We want to know the biaxial strain in the (010) plane for which the volume per atom of Hf3SiO8 (C2/m) comes to 11.76 Å³ within 0.02 Å³. Calculations with PBE, carried out in VASP, will tell us. You are limited to the settings -1, 0, +1 and +2 %, and no runs can be made at values in between.

At 0 %, where we start, the calculation gives 11.43 Å³. Since the value is too low and stretching a crystal usually gives it more volume, there is no need to test settings on the other side. The next run, at +2 %, produces 11.76 Å³. Since the value now falls within the tolerance, no further runs are needed, and the search finishes after two runs.